The biaxial strain in the (001) plane is varied until the mean nearest-neighbour distance of ZrHfNi2Si4 (Pm) lies within 0.001 Å of 2.477 Å. The mean nearest-neighbour distance is obtained with PET-OMat-S in UPET 0.3.1. Only the settings -0.75, 0, +0.75 and +1.5 % are available for calculation.

A first calculation at 0 % gives 2.464 Å. The last result was too low. The relevant physical fact is that stretching a crystal usually moves its atoms apart. Accordingly, +0.75 % was chosen next. This run gave 2.470 Å.

A straight line through the last two runs reaches the target at about +1.62 %. The nearest available setting is +1.5 %, which gives 2.477 Å. The deviation from 2.477 Å is within the tolerance. In total, the search took three runs.